### Searching crystals of three elements for a target elastic constant C13

Which of these 12 crystals of three elements has an elastic constant C13 of 62.6 GPa, within 6.0 GPa? I calculate the elastic constant C13 one candidate at a time, with PET-MAD-S 1.6 in UPET 0.3.1. I start from the volumes per atom calculated earlier for each candidate.

```
candidate	structure	volume per atom (Å³)
Ca2Ga3Pb3	P-4m2	25.3
Ba2ZrO4	I4/mmm	16.9
CdHg4S5	R3m	26.0
Na6BiP	P-6m2	26.8
Mg5TeS4	I-4m2	24.6
HgPbF3	R3c	17.4
Ca2Si3B	R32	18.3
Ta3MoC2	P3m1	13.5
ScAl8Cu4	I4/mmm	14.5
TaNbN	P31m	13.4
LiSbTe2	R-3m	28.3
CuSiP2	I-42d	17.7
```

Earlier results for crystals of three elements show that those with a larger volume per atom mostly have a lower elastic constant C13. I use this to choose candidates.

Mg5TeS4 comes first. It gives 45.6 GPa. That is below the target. Next is Ca2Si3B, with a smaller volume per atom of 18.3 Å³. Result: 37.2 GPa. Ca2Si3B went the wrong way, contrary to the rule of thumb. The volume per atom does not decide everything. The search goes on. Since the result is too low, the next candidate has a smaller volume per atom: Ba2ZrO4, at 16.9 Å³, giving 63.9 GPa. This crystal meets the target. Done after three runs.